# Finding the strain along [0001] under uniaxial stress that gives K2SeO (P6_3mc) a chosen minimum direct gap

The goal is a minimum direct gap of 1.41 eV for K2SeO (P6_3mc), with a tolerance of 0.01 eV. We vary the strain along [0001] under uniaxial stress and calculate each case with r2SCAN+D4 in VASP 6.6.1. The crystal structures were relaxed beforehand with LDA, a different method from the one used for these values. The choice is restricted. Runs are possible at -1.6, -0.8, 0, +0.8 and +1.6 %, and not at values in between.

We start at 0 %. The result is 1.36 eV.

That is too low. One run does not show which way to go, so a second run follows at -1.6 %. It gives 1.41 eV. We are now within the tolerance, and the search is complete.